# The biaxial strain in its plane at which HgSbSeS2 (single layer) reaches a given ionisation energy

The runs below search for the biaxial strain in its plane that gives HgSbSeS2 (single layer) an ionisation energy of 6.387 eV, allowing 0.010 eV either way. They were done with HSE06@PBE in GPAW 26.7.0. All crystal structures in this set come from an earlier relaxation with PBEsol. The data set contains runs for 0, +0.8, +1.6 and +3.2 %, and for no other settings.

A first run is made at +3.2 %. It gives 6.612 eV. The search started at one end of the available settings. That first value is too high, so the remaining candidates all lie on one side, and +0.8 % comes next. Its result is 6.442 eV. Drawing a straight line through the last two results puts the target near +0.02 %. The closest setting that can be used is 0 %, and it gives 6.385 eV. At 0 %, the value of 6.385 eV is close enough to 6.387 eV, and the search stops there after three runs.